The search seeks, among 9 crystals that contain antimony, one with an effective hole mass of 2.4 mₑ to within 0.1 mₑ, calculating each candidate in turn with PW91 in SIESTA. Structures had previously been relaxed with PBE.

The band gap of each candidate, known from earlier calculations, is listed below.

| candidate | structure | band gap (eV) |
|---|---|---|
| Li2TaSbO6 | R-3 | 2.74 |
| Al6Sb3As2P | Cm | 0.46 |
| Al6Sb3AsP2 | Cm | 0.44 |
| Pb4BiSb3O14 | R-3m | 1.20 |
| Tl3SbTe3 | R3m | 0.57 |
| Zr4BiSb3O14 | R-3m | 2.08 |
| Al3Ga2Sb3As2 | Cm | 0.39 |
| K3SbTe4 | R3c | 0.36 |
| Si4BiSb3O14 | R-3m | 2.01 |

For crystals that contain antimony, earlier results indicate that the effective hole mass mostly rises with the band gap: a larger band gap usually means a larger effective hole mass. This informs the selection.

Calculation begins with Al6Sb3AsP2, whose effective hole mass is 0.2 mₑ. Since the value is too low, Si4BiSb3O14 follows, with its larger band gap of 2.01 eV. The result is 2.2 mₑ. A straight line through the last two results puts the target at a band gap of about 2.17 eV. Of those left, Zr4BiSb3O14 comes nearest (2.08 eV) and gives 2.1 mₑ. The result for Zr4BiSb3O14 moved away from the target, against the rule of thumb, so band gap is not the only factor. To raise the result, Li2TaSbO6, with a larger band gap of 2.74 eV, is calculated next: 2.3 mₑ. The search ends with Li2TaSbO6, whose value of 2.3 mₑ meets the target.